## Finding a crystal with a wanted effective hole mass among crystals that contain arsenic

Which of these 14 crystals that contain arsenic reaches an effective hole mass of 0.218 mₑ, to within 0.008 mₑ? To find out, we run r2SCAN+D3(BJ) calculations in VASP, one crystal after another. The geometries going into these calculations come from a prior relaxation with PBEsol.

Earlier calculations give the minimum direct gap of all candidates, collected in the following table.

| candidate | structure | minimum direct gap (eV) |
|---|---|---|
| Al2GaSb2As | Imm2 | 0.98 |
| Ga5As4P | R3m | 1.15 |
| AlIn4As5 | R3m | 0.45 |
| AlGa4As5 | I-4 | 1.29 |
| SiGeAs2O | Cc | 1.25 |
| Al2Ga2InAs5 | I-4m2 | 1.12 |
| Al5As3P2 | R3m | 2.59 |
| AlBAsN | Pmc2_1 | 0.75 |
| Al3Sb2As | I-4m2 | 1.33 |
| Al3AsP2 | P3m1 | 2.90 |
| Al2In4As3P3 | Pmm2 | 1.19 |
| Al5As4P | R3m | 2.56 |
| Al5Sb4As | R3m | 0.80 |
| Zn2AsI | R3m | 0.81 |

Earlier results for crystals that contain arsenic show that those with a larger minimum direct gap mostly have a larger effective hole mass. This guides which candidate to try next.

First up is Al2In4As3P3. The calculation gives an effective hole mass of 0.199 mₑ.

Below target. Going to a larger minimum direct gap, we calculate Al3Sb2As (1.33 eV) and get 0.216 mₑ.

The result lies within the tolerance, which makes this crystal the answer.